Finding the right share of Al replaced by Ga for a chosen lattice parameter a in Al2O3 (R3m)

Calculations with PBEsol, run in VASP 6.6.1, are used here to find the share of Al replaced by Ga that brings the lattice parameter a of Al2O3 (R3m) to 3.087 Å within 0.007 Å. The calculations can only be run at a fixed set of settings: 0, 25, 50, 75 and 100 %.

A first calculation is made at 100 %. It returns 3.153 Å.

With the first run at a limit of the range and its value too high, the remaining candidates all lie on one side. Trying 50 % next gives 3.084 Å.

This lands close enough to the target of 3.087 Å, and the search stops there.